### Locating the biaxial strain in the (111) plane that sets the mean nearest-neighbour distance of BAs (zinc blende)

Calculations with GFN1-xTB in tblite were used to find the biaxial strain in the (111) plane at which BAs (zinc blende) has a mean nearest-neighbour distance of 2.0166 Å, within 0.0010 Å. No setting other than -1.6, -0.8, 0, +0.8 and +1.6 % is accessible to the calculations.

A first calculation at 0 % yielded 2.0394 Å. So far the result is too high. It is known that stretching a crystal usually moves its atoms apart. The search therefore moves to −1.6 %. There the value is 2.0166 Å. This lies within the tolerance of the target value. No further runs are needed.